### Debye temperature of CdTe (zinc blende) as a function of share of Te replaced by Se

We seek the share of Te replaced by Se at which CdTe (zinc blende) has a Debye temperature of 161.82 K, to within 1.00 K. The Debye temperature is calculated with PBE using VASP. Consider only 0, 25, 50, 75 and 100 %, since runs at any other setting are not possible here.

Start with 75 %. The result is 174.17 K. Since the value is too high and one run does not fix the direction, a second point is taken at 25 %. It gives 161.89 K. Since this agrees with the target 161.82 K within the tolerance, the search stops here.